We want to find the pressure at which Hf2Ti3Mo3N8 (Pm) has a density of 9.24 g/cm³, give or take 0.02 g/cm³. To do so, we run calculations with PBE in VASP. Only the following settings can be computed: 0, 5, 10 and 15 GPa.

A first calculation at 5 GPa yields 9.07 g/cm³. The value so far is too low. Since pressure raises the density, the next setting to try is 10 GPa, on the side this points to. It gives 9.23 g/cm³. With this, the target of 9.24 g/cm³ is met within the tolerance, and no further runs are needed.